Using PBEsol in VASP, we look for the biaxial strain in the (0001) plane that brings the volume per atom of ZnCu2SnO4 (P-3m1) to 12.886 Å³, within 0.010 Å³. The answer has to come from a fixed set of settings, because runs are possible only at -1.5, -1, -0.5 and 0 %.

Our first setting is 0 %. It gives 13.057 Å³. The last value is too high, and stretching a crystal usually gives it more volume. So we step to −1 %, where the calculation returns 12.888 Å³. That value lies close enough to the target, 12.886 Å³, and we stop after two runs.